One of 15 crystals that contain nickel is to be found whose Debye temperature is 238 K, to within 9 K. PET-OMat-S calculations in UPET treat one candidate at a time. From earlier calculations, the candidates have the following volumes per atom:

```
candidate,structure,volume per atom (Å³)
MnCoNi2,P3m1,10.783
NiAg3,Cu3Au type,15.960
NiIr5,P-6m2,14.048
Mg2ZnCd2Ni,F222,18.372
Al2NiCu4Ag,R3m,12.966
Nb8AlNi2Si,P422,16.483
Fe2CoNi,Cmmm,11.236
FeNi2Pt,R3m,12.552
FeNiIr2,P-6m2,12.787
NbVNi4,Pmmn,12.294
Mn2CoNi,P4/mmm,12.047
FeCo3Ni3Pd,P4mm,11.538
Ni3SO6,R3,9.379
CoNiPd2,P3m1,13.289
Al2Ni3Sb2,Cm,16.118
```

Since earlier results for crystals that contain nickel mostly pair a larger volume per atom with a lower Debye temperature, the search is guided by the volume per atom. First candidate: NbVNi4, with 426 K. The value exceeds the target, so the choice moves to a larger volume per atom. Nb8AlNi2Si (16.483 Å³) gives 415 K. To lower the result, the next crystal has a larger volume per atom: Mg2ZnCd2Ni, 18.372 Å³, giving 237 K. This is the crystal sought, and the search stops here after three runs.